Which of 8 crystals that contain niobium has a Drude plasma energy of 3.46 eV, within 0.20 eV? To find out, the Drude plasma energy is calculated with r2SCAN in the unnamed plane-wave code, one candidate at a time.

Earlier calculations supply one number per candidate, the volume per atom:

| candidate | structure | volume per atom (Å³) |
|---|---|---|
| TaNb2CN2 | Amm2 | 11.0 |
| NbNi2Si2 | I4/mmm | 12.8 |
| NbSiC2 | R3m | 12.3 |
| Nb2Mo | I4/mmm | 17.1 |
| Ta3Nb | Fm-3m | 18.0 |
| Nb2VCN2 | Amm2 | 10.3 |
| NbPd2 | Immm | 15.6 |
| TiNb2CN2 | Amm2 | 10.7 |

Within crystals that contain niobium, earlier results link a larger volume per atom to a higher Drude plasma energy in most cases. That link steers the choice.

We begin with TiNb2CN2. Its Drude plasma energy comes out as 3.99 eV.

The result lies above the target. We move to a crystal with a smaller volume per atom, Nb2VCN2 (10.3 Å³), and get 3.35 eV.

That is close enough to the target to end the search, after two runs, with this crystal.